At which biaxial strain in the (0001) plane does the Fermi velocity of MoN (WC type) reach 7.010 ×10⁵ m/s, within 0.040 ×10⁵ m/s? Calculations with r2SCAN in GPAW answer this. Before these calculations, the structures had been relaxed with PBEsol. Calculations can be done for -3, -1.5, 0, +1.5 and +3 % and for no other setting.

First run: at +1.5 %, the value is 6.292 ×10⁵ m/s.

The value is below the target. The direction is not yet known, so a second run follows at 0 %. It gives 6.483 ×10⁵ m/s.

By a linear estimate, the target lies at about -4.1 %. The next run is at -3 %, the nearest available setting. It yields 6.989 ×10⁵ m/s.

This is within the tolerance of the target, 7.010 ×10⁵ m/s. The search ends here, after three runs.